For Mg5TeSe4 (I4/m), the share of Se replaced by S is varied until the volume per atom lies within 0.1 Å³ of 20.1 Å³. The volume per atom at each setting is calculated with HSE06 in VASP 6.6.1. Runs are available only at 0, 25, 50, 75 and 100 %.

We begin at 50 % and obtain 20.3 Å³. Since the result lies above the target and the direction of change is not yet known, a second run follows at 25 %: 20.9 Å³.

Since the value moved away from the target, 75 % on the other side comes next and yields 19.8 Å³. The available settings do not reach 20.1 Å³ within the tolerance. It lies between the results for 50 % and 75 %, which are neighbours. 50 % is nearest, with 20.3 Å³. By linear interpolation, the target corresponds to about 60 %.